## Locating a crystal with a given minimum direct gap among crystals that contain fluorine

The task is to find, among 10 crystals that contain fluorine, one with a minimum direct gap of 0.88 eV within 0.20 eV. Candidates are calculated one after another using PBE in Quantum ESPRESSO.

Earlier calculations have already provided the formation energy for all the candidates, which are listed here.

| candidate | formation energy (eV/atom) |
|---|---|
| KGaF4 (I4/mcm) | −2.644 |
| CaMgF4 (Pmn2_1) | −3.637 |
| CaLiAlF6 (P-31c) | −3.628 |
| KAlF4 (I-4m2) | −3.243 |
| CsPbF3 (cubic perovskite) | −2.524 |
| BePdF6 (R-3) | −1.843 |
| BaMnSbF (P4/nmm) | −1.754 |
| Ca2ClF3 (R3m) | −3.558 |
| RbNaGeF6 (P3m1) | −2.722 |
| PbF2 (Pnma) | −2.364 |

For crystals that contain fluorine, previous calculations suggest that as the formation energy rises, the minimum direct gap tends to fall. We choose the next candidate on that basis.

We start with PbF2. Its minimum direct gap is calculated to be 4.59 eV. The result is above the target, so we move to a crystal with a higher formation energy. We choose BaMnSbF (−1.754 eV/atom), which gives 0.76 eV. The target of 0.88 eV is met within the tolerance, so this is the crystal we wanted.